### Searching crystals that contain calcium for a wanted formation energy

Using LAK in VASP, candidates among 12 crystals that contain calcium are calculated one by one until one has a formation energy within 0.100 eV/atom of -0.763 eV/atom.

From earlier calculations, the candidates have the volumes per atom shown in the table.

```
candidate                  volume per atom (Å³)
K2Ca2BiAs (P4mm)                         37.467
CsCaH3 (cubic perovskite)                19.567
CaZnO2 (P3m1)                            15.121
CaZnO2 (I4_1/amd)                        12.248
CaHf2PbO6 (Pmm2)                         14.198
Ca2HN (P-3m1)                            16.525
CaMgTe4 (P2_1/c)                         34.223
CaCu2Ge2 (I4/mmm)                        17.939
K2CaH4 (I4/mmm)                          19.493
Ca2ZrHfO6 (Fm-3m)                        13.933
CaSnB2O6 (R-3)                           11.115
Ca2TiPbO6 (Fm-3m)                        13.376
```

Earlier results for crystals that contain calcium show that those with a larger volume per atom mostly have a higher formation energy. This guides the choice of the next candidate.

Starting with Ca2TiPbO6, the result is -2.534 eV/atom.

Since the value is too low, the search moves to a larger volume per atom. The choice is CsCaH3 (19.567 Å³), which gives -0.537 eV/atom.

The straight line through the last two points meets the target at a volume per atom near 18.866 Å³. The candidate closest to this is K2CaH4 (19.493 Å³): -0.453 eV/atom.

The result for K2CaH4 moved away from the target, against the rule of thumb, so volume per atom is not all that counts. The search continues. Since the value is too high, the search moves to a smaller volume per atom. The choice is CaCu2Ge2 (17.939 Å³), which gives -0.330 eV/atom.

This is a step in the wrong direction: CaCu2Ge2 does not follow the rule of thumb, showing that volume per atom is not the only factor. The search continues. Since the value is too high, the search moves to a smaller volume per atom. The choice is CaHf2PbO6 (14.198 Å³), which gives -3.298 eV/atom.

Drawing a straight line through the last two results gives a volume per atom of about 17.393 Å³ for the target. Next, then, is Ca2HN (16.525 Å³), with -0.806 eV/atom.

Match found. The search is complete after six runs.